The density of Fe3RuC4 (R3) depends on the biaxial strain in the (11-20) plane. The setting at which it reaches 7.69 g/cm³, within 0.01 g/cm³, is located here by calculations with PET-OMAD-S in UPET. Calculations can be performed only at the following settings: -2.25, -1.5, -0.75 and 0 %.

At -1.5 %, the starting point, the result is 7.86 g/cm³. At this stage the result is too high. It is known that stretching a crystal usually lowers its density, and the search therefore moves to -0.75 %, where the value is 7.78 g/cm³. A linear estimate from the last two results places the target near +0.09 %. The run is therefore made at 0 %, the closest setting available, and yields 7.69 g/cm³. The deviation from the target is within the tolerance, and the search ends here.